The question is which pressure gives LuTaO4 (P-4m2) a lattice parameter a of 3.515 Å, within 0.002 Å. It is answered by calculations with PBEsol, carried out in VASP. Calculations are available only at the following settings: 0, 3, 6 and 12 GPa.

At 12 GPa, the first run yields 3.479 Å. The next run uses 6 GPa and gives 3.502 Å. This choice follows from the value so far being too low, since pressure usually shortens the lattice parameters.

A straight line through the last two runs reaches the target at about 2.6 GPa. The nearest available setting is 3 GPa, which gives 3.514 Å. The run at 3 GPa gives 3.514 Å, which lies within the tolerance. The search ends here, after three runs.